For Al2GaInO6 (R3), we search for the biaxial strain in the (0001) plane that gives a birefringence of -0.0737 within 0.0010. The runs use BLYP+D3(BJ) in the unnamed plane-wave code. The crystal structures were relaxed with PBE beforehand. Calculations are available only at 0, +1, +2 and +3 %.

At 0 %, the result is -0.0509.

The search began at an end of the available settings. That result exceeds the target. The next candidate is +1 %, on the only side left. It yields -0.0591.

Drawing a straight line through the last two results points to about +2.8 %. At the nearest setting, +3 %, the result is -0.0743.

The target is reached within the tolerance. In total, three runs were made.